**Step by step: setting the volume per atom of Mg2Si (antifluorite) with the strain along [111] under uniaxial stress**

At which strain along [111] under uniaxial stress does the volume per atom of Mg2Si (antifluorite) reach 21.34 Å³? We allow a tolerance of 0.02 Å³ and find the answer with r2SCAN calculations in VASP. The settings available to us are limited to 0, +0.8, +1.6 and +2.4 %, so the search has to stay within these values.

Our first calculation is at +2.4 %, and the result is 21.46 Å³. The value so far is too high. We know that stretching a crystal usually gives it more volume, so the next setting should lie on the side this points to. We try +1.6 %, which gives 21.35 Å³. This is close enough to the target of 21.34 Å³, so the search ends after two runs.